### Target maximum atomic spin moment in films that contain antimony

Task: find which of 10 films that contain antimony has a maximum atomic spin moment of 0.608 μB, within 0.030 μB. Maximum atomic spin moment calculated one candidate at a time with PBE in CP2K.

Earlier calculations give the following density of states near the Fermi level for the candidates.

<table>
<tr><th>candidate</th><th>crystal structure</th><th>film</th><th>DOS within 0.2 eV of the Fermi level (states/eV per atom)</th></tr>
<tr><td>LuTi2Ge2Sb(100)</td><td>–</td><td>7 Å, Lu at the surface</td><td>0.80</td></tr>
<tr><td>Mn4Al2SbAs(100)</td><td>–</td><td>10 Å, As at the surface</td><td>0.65</td></tr>
<tr><td>Mn2AlSb(100)</td><td>–</td><td>10 Å, Sb at the surface</td><td>0.72</td></tr>
<tr><td>MnPtSb(110)</td><td>–</td><td>11 Å, Mn at the surface</td><td>0.43</td></tr>
<tr><td>CrSb2(010)</td><td>Pnnm</td><td>10.3 Å</td><td>0.54</td></tr>
<tr><td>Mn3Cu2Pt5Sb5(110)</td><td>–</td><td>11 Å, Cu at the surface</td><td>0.44</td></tr>
<tr><td>Mn4Al2PbSb(100)</td><td>–</td><td>10 Å, Pb at the surface</td><td>0.75</td></tr>
<tr><td>Sc2Mn3Pt5Sb5(110)</td><td>–</td><td>11 Å, Sc at the surface</td><td>0.32</td></tr>
<tr><td>Mn4Al2BiSb(100)</td><td>–</td><td>10 Å, Bi at the surface</td><td>0.75</td></tr>
<tr><td>Mn3Pt5Re2Sb5(110)</td><td>–</td><td>11 Å, Re at the surface</td><td>0.49</td></tr>
</table>

Earlier results for films that contain antimony show that a higher density of states near the Fermi level mostly goes with a smaller maximum atomic spin moment. This guides the choice of candidates here.

Began with Mn4Al2BiSb(100), which gives 3.895 μB. Above target. The next candidate, LuTi2Ge2Sb(100), has a higher density of states near the Fermi level of 0.80 states/eV per atom and returns 0.624 μB. That meets the target of 0.608 μB, so this crystal is the one looked for. Stopped after two runs.